One candidate at a time, the formation energy of 11 crystals of three elements is calculated with LDA in Quantum ESPRESSO until one lies within 0.07 eV/atom of -0.42 eV/atom. Each candidate's mean nearest-neighbour distance, known from earlier calculations, appears in the following table.

```
candidate          mean nearest-neighbour distance (Å)
Na3LiO2 (Pn-3m)                                  2.280
MgSiO3 (C2/c)                                    1.689
InCuO2 (P6_3/mmc)                                1.889
WMoN2 (P6_3/mmc)                                 2.145
CaNi2Si2 (I4/mmm)                                2.411
ZrTi4N5 (R-3m)                                   2.110
CdPbSe2 (P-4m2)                                  2.692
MnCr2O4 (I4_1md)                                 1.951
HfTiN2 (C2/m)                                    2.126
AlAgS2 (I-42d)                                   2.304
CdHgS2 (P-4m2)                                   2.503
```

In earlier results for crystals of three elements, the formation energy is mostly higher where the mean nearest-neighbour distance is larger. This is used to choose the next candidate.

1. The first candidate is WMoN2, with a formation energy of -0.71 eV/atom.
2. Since the result is below the target, the next candidate has a larger mean nearest-neighbour distance. The choice is Na3LiO2 (2.280 Å), which gives -1.49 eV/atom.
3. With Na3LiO2, the result moves away from the target, so the mean nearest-neighbour distance cannot be all that matters. The search proceeds. Since the result is below the target, the next candidate has a larger mean nearest-neighbour distance. The choice is CdPbSe2 (2.692 Å), which gives -0.34 eV/atom.
4. This is too high, so a crystal with a smaller mean nearest-neighbour distance is next: CdHgS2, with 2.503 Å. It gives -0.45 eV/atom.

Thus the crystal being looked for is found after four runs.